At what strain along [0001] under uniaxial stress does the mean nearest-neighbour distance of WN (WC type) come to 2.223 Å, within 0.001 Å? Calculations with r2SCAN in VASP provide the answer. I could run the calculations only at the following settings: 0, +1.5, +3 and +4.5 %.

My first calculation was made at 0 % and gave 2.196 Å. It is known that stretching a crystal usually moves its atoms apart. Because the current value was too low, this pointed to +1.5 % as the next setting, and the run there gave 2.204 Å. The last two runs, joined by a straight line, point to about +5.1 %. I therefore calculated at +4.5 % and obtained 2.223 Å. The result meets the target of 2.223 Å within the tolerance, which ended the search after three runs.